Finding the biaxial strain in the (001) plane that gives Sn4Pb2Te3Se3 (P2/m) a chosen density

The aim is to find the biaxial strain in the (001) plane at which Sn4Pb2Te3Se3 (P2/m) has a density of 7.195 g/cm³, within 0.010 g/cm³. The runs use PBEsol in VASP. Calculations are available only at -3.6, -2.4, -1.2 and 0 %.

At 0 %, the first result is 7.111 g/cm³. The last result was too low. In general, stretching a crystal usually lowers its density. This led to -2.4 % as the next setting, with a result of 7.272 g/cm³.

By a linear estimate, the target lies at about -1.3 %. The run is made at -1.2 %, the nearest possible setting. It yields 7.192 g/cm³. The value is within the tolerance of the target, so the search stopped.